Here I looked for the biaxial strain in the (0001) plane that gives LuYAl2O6 (P-3m1) a band gap of 3.59 eV, allowing a deviation of 0.01 eV. All runs used PBEsol in ABINIT. Since the calculations can only be done at -3.6, -2.4, -1.2 and 0 %, the question really comes down to which of these settings gets closest.

A first run at 0 % gives 3.49 eV. Starting at an extreme setting has a useful consequence here: the value was too low, so every remaining candidate lies on the same side. The next run used -1.2 % and returned 3.59 eV. This result is within the tolerance, which ends the search.